The search concerns Si5Ge3 (Amm2) and asks which share of Ge replaced by Sn brings its lattice parameter b to 8.026 Å, within 0.030 Å. The answer is obtained from PET-OMat-S calculations in UPET 0.3.1. Calculations are available only at 0, 33.3, 66.7 and 100 %.

The first run, at 0 %, gives 7.872 Å. A value that is too low at the very edge of the range leaves only one direction open. Accordingly, 66.7 % is tried next, with a result of 8.197 Å.

A straight line through the two most recent results suggests the target near 32 %. The closest available setting is at 33.3 %, and there the value is 8.041 Å. The value is thus close enough to the target of 8.026 Å, and the search concludes.